# Tuning the minimum direct gap of Si5GeN8 (Pm) by strain along [010] under uniaxial stress

At which strain along [010] under uniaxial stress does the minimum direct gap of Si5GeN8 (Pm) equal 3.779 eV, within 0.030 eV? LDA calculations in CP2K are used to answer this. Structural relaxation had been carried out beforehand with PBEsol. Runs are available at -2.4, -1.2, 0, +1.2 and +2.4 % and at no intermediate or further settings.

The run at -2.4 % is the first and gives 4.371 eV.

The first run used a setting at one end of the available range, and the result was too high. Only settings on one side are therefore left, and 0 % was run next. It gave 4.183 eV.

Since the value moved toward the target but did not reach it, the next run is at +1.2 %, further in the same direction. It gives 4.007 eV.

A straight line through the last two runs reaches the target at about +2.8 %. The nearest available setting is +2.4 %, which gives 3.784 eV.

This is sufficiently close to the target of 3.779 eV, so the search ends after four runs.